Finding the share of Hf replaced by V at which HfC (rock salt) reaches a target volume per atom

The volume per atom of HfC (rock salt) depends on the share of Hf replaced by V. Using PET-OMat-S in UPET 0.3.1, we search for the setting that brings it to 8.94 Å³, within 0.20 Å³. The setup permits calculations at 0, 33.3, 66.7 and 100 %, and no other values can be chosen.

We begin at 0 % and obtain 12.52 Å³. An initial value above the target, obtained at the limit of the range, left settings on only one side to try. Next was 33.3 %: 11.40 Å³. The last step went in the right direction but not far enough, so the next run is made further on, at 100 %. It gives 9.01 Å³. This agrees with the target of 8.94 Å³ within the tolerance, which concludes the search after three runs.